Here the goal is a Young's modulus of 30 GPa, to within 7 GPa, among 12 crystals of space group Fm-3m. I did the calculations one by one with PBEsol in VASP 6.6.1.

Earlier calculations give the mean nearest-neighbour distance of each candidate, listed in the table below.

| candidate | mean nearest-neighbour distance (Å) |
|---|---|
| BaSn2PbO6 | 2.223 |
| Li3Cd | 2.843 |
| Li3Mg | 2.959 |
| Cs2GaAgF6 | 2.212 |
| K3Na | 4.282 |
| SrLi3 | 3.367 |
| Cs2PtI6 | 2.968 |
| Ba2ZnWO6 | 2.135 |
| Ba2CeRuO6 | 2.199 |
| Nb3In | 2.873 |
| Mg2Sc6N | 2.420 |
| LiSbF6 | 1.917 |

For crystals of space group Fm-3m, earlier results show that those with a larger mean nearest-neighbour distance mostly have a lower Young's modulus, so I used that to guide the choice.

First I calculated Ba2CeRuO6 and got 168 GPa. This is too high, so a crystal with a larger mean nearest-neighbour distance is next: SrLi3, with 3.367 Å. It gives 5 GPa. Fitting a straight line to the last two results, the target should be at a mean nearest-neighbour distance of roughly 3.188 Å. The closest remaining candidate is Cs2PtI6 (2.968 Å), which gives 15 GPa. A straight line through the last two results puts the target at a mean nearest-neighbour distance of about 2.369 Å. Of the candidates left, Mg2Sc6N comes nearest with 2.420 Å, and it gives 104 GPa. The straight line through the last two points hits the target around a mean nearest-neighbour distance of 2.876 Å. Nb3In is closest among the rest, with 2.873 Å, and gives 28 GPa. Nb3In comes out at 28 GPa, on target. In total I needed five runs.